A search among crystals of two elements for a target minimum direct gap

The aim is to identify which of 13 crystals of two elements has a minimum direct gap of 2.517 eV, to within 0.200 eV. The minimum direct gap is calculated with PBE+D3 in GPAW, one candidate at a time.

Previous calculations have established the volume per atom of each candidate. The table below presents these values.

| candidate | structure | volume per atom (Å³) |
|---|---|---|
| SiO2 | rutile | 8.06 |
| CdS | NiAs type | 20.43 |
| GeO2 | rutile | 9.66 |
| AlSb | wurtzite | 29.53 |
| GeO2 | I4_1/amd | 10.74 |
| BiI3 | R-3 | 43.94 |
| CdS | zinc blende | 24.97 |
| SnO2 | P6_222 | 22.75 |
| InSe | P-6m2 | 29.80 |
| CdTe | wurtzite | 34.46 |
| CO2 | P6_222 | 8.18 |
| Bi2Se3 | R-3m | 28.94 |
| SiC | P6_3mc | 10.45 |

Earlier results for crystals of two elements show that those with a larger volume per atom mostly have a smaller minimum direct gap. This tendency guides the choice of candidates here.

Starting with CdS (zinc blende), the calculated minimum direct gap is 1.113 eV. The result is below the target, which points to a crystal with a smaller volume per atom. For GeO2 (I4_1/amd), with a volume per atom of 10.74 Å³, the value obtained is 2.622 eV. This crystal is therefore the one that was sought, and the search ends after two runs.